### Finding the biaxial strain in the (0001) plane that gives MgSiO3 (R-3) the wanted band gap

Task: find the biaxial strain in the (0001) plane at which the band gap of MgSiO3 (R-3) reaches 6.0 eV, within 0.1 eV. Each trial is a PBE calculation in VASP 6.6.1. You may choose from -3, -2, -1 and 0 %, and no other settings are possible.

The first run, at 0 %, gives 5.8 eV. Since the starting setting was an extreme one and its result came out too low, the search can only move in one direction. Trying -1 % gives 6.0 eV. That is close enough to 6.0 eV to lie within the tolerance, so the search stops after two runs.